This brief looks for the strain along [1-100] under uniaxial stress at which AlGa3In2N6 (P31m) has a density of 6.187 g/cm³, to within 0.008 g/cm³. The calculations use PBEsol and are run with the unnamed code. For reference, the available settings are -3, -1.5, 0, +1.5 and +3 %, and no others.

The search starts at 0 %, with a result of 6.101 g/cm³. So far the result is too low, and stretching a crystal usually lowers its density. The search therefore continues with -1.5 %, and the value becomes 6.145 g/cm³. A linear estimate from the last two runs puts the target near -2.9 %. The closest setting that can be used is -3 %, and it gives 6.192 g/cm³. The result meets the target within the tolerance, which ends the search after three runs.